For Zn3Cd2Se2S3 (R3m), the aim is an in-plane stress of 1.089 GPa, within 0.200 GPa. The question is what biaxial strain in the (0001) plane gets there, and Stillinger-Weber calculations in LAMMPS answer it. The search is confined to -1.6, -0.8, +0.8 and +1.6 %, as these are the only settings at which runs can be made.

At -1.6 %, the starting point, the result is -2.233 GPa. It is well established that more stretching needs more tensile stress. Given that the current value is too low, -0.8 % is the natural next choice, and it yields -1.107 GPa. The last two points, joined by a straight line, suggest about +0.76 %. Taking the nearest setting, +0.8 %, the result is 1.104 GPa. This lands close enough to the target of 1.089 GPa, and the search stops there.

The table below lists every run described above, in the order in which it was made.

```
strain (%)  in-plane stress (GPa)
-1.6                       -2.233
-0.8                       -1.107
0.8                         1.104
```